Among 14 crystals that contain hydrogen, I want one whose minimum direct gap is 5.2 eV, within 0.1 eV. I run r2SCAN in VASP 6.6.1, one candidate after another. All structures had been relaxed with PBE first. I already have the mean atomic mass for each candidate. It is listed here:

| candidate | mean atomic mass (u) |
|---|---|
| Na2HCl (P4/mbm) | 21 |
| AlTlH4 (P4/mmm) | 39 |
| RbLi2H3 (P-3m1) | 17 |
| AlH3 (Pnnm) | 8 |
| Na3TaH6O7 (R3) | 22 |
| AlTlH4 (C2/c) | 39 |
| MgH2 (rutile) | 9 |
| CaHF (half-Heusler) | 20 |
| Na3VH6O7 (R3) | 14 |
| Rb3NaH4 (Pmmm) | 35 |
| Li2HIO (Pnma) | 32 |
| Tl2HCl (P4/mbm) | 111 |
| Na3AsH6O7 (R3) | 15 |
| H4NF (P6_3mc) | 6 |

Previous results for crystals that contain hydrogen link mean atomic mass and minimum direct gap. Those with a higher mean atomic mass mostly have a smaller minimum direct gap, and I choose on that basis. The first calculation, for Na2HCl, gives 3.9 eV. Too low a result was obtained, and the next candidate, H4NF, was picked for its lower mean atomic mass of 6 u. Its result is 6.8 eV. A straight line through the last two results puts the target at a mean atomic mass of about 14 u. Of those left, Na3VH6O7 comes nearest, at 14 u. It gives 4.3 eV. The last two results, joined by a straight line, point to a mean atomic mass of about 11 u. I pick MgH2, at 9 u, and get 5.2 eV. So this is the one, and I stop here.